The target is a band gap of 2.0 eV for ScN (rock salt), with a tolerance of 0.2 eV. The share of Sc replaced by Al is varied, and each setting is calculated with PBE in VASP 6.6.1. Only the values 0, 25, 50, 75 and 100 % can be sampled in the calculations.

The search begins at 50 %, which gives 0.7 eV. The value is too low. A second run, at 100 %, is needed to see which way to go. It gives 4.4 eV.

A straight line through the last two runs reaches the target at about 68 %. The nearest available setting is 75 %, which gives 2.1 eV. This is within the tolerance of the target. The search ends here.